Using GPAW with PBEsol, we search for the biaxial strain in the (111) plane at which the minimum direct gap of RbAlO2 (Fd-3m) equals 3.360 eV to within 0.008 eV. The settings open to us are limited to -1.6, -0.8, 0, +0.8 and +1.6 %, so only these can be considered.

A first run at 0 % gives a value of 3.319 eV.

Since the result is too low and one run does not show which way to move, a second run follows at -0.8 %. It yields 3.345 eV.

By a linear estimate through the last two runs, the target lies near -1.26 %. The run at -1.6 %, the nearest available setting, gives 3.364 eV.

Since this falls within the tolerance, the search ends after three runs.